### Reaching a chosen density in TaWMo2N4 (P3m1) by adjusting the strain along [0001] under uniaxial stress

Using UPET at the PET-OMat-S level, we search for the strain along [0001] under uniaxial stress that brings the density of TaWMo2N4 (P3m1) to 12.29 g/cm³ within 0.01 g/cm³. Runs are available at -1, -0.5, 0, +0.5 and +1 % and at no intermediate values.

At +0.5 %, the initial calculation yields 12.31 g/cm³. At this stage the result is too high. It is known that stretching a crystal usually lowers its density. The search therefore moves to +1 %, which yields 12.29 g/cm³. The result agrees with the target of 12.29 g/cm³ within the tolerance, and the search is complete.